## Looking for the biaxial strain in the (0001) plane that gives Co3Ni4Cu3 (P3m1) the wanted density

We want the density of Co3Ni4Cu3 (P3m1) at 9.27 g/cm³, within 0.03 g/cm³, and need the biaxial strain in the (0001) plane that gets us there. Method: PBEsol, program: the unnamed code. The available settings are limited to -2, -1, 0, +1 and +2 %, and the answer must be sought among these.

First run at 0 %: 9.38 g/cm³. The value so far is too high. Since stretching a crystal usually lowers its density, the next run uses +2 %, which gives 9.13 g/cm³.

A straight line through the last two runs hits the target at about +0.9 %. The nearest available setting is +1 %, which gives 9.25 g/cm³. That is within the tolerance, so the search stops here after three runs.

For the record, every run described so far is listed below in the order it was done.

| strain (%) | density (g/cm³) |
|---|---|
| 0 | 9.38 |
| 2 | 9.13 |
| 1 | 9.25 |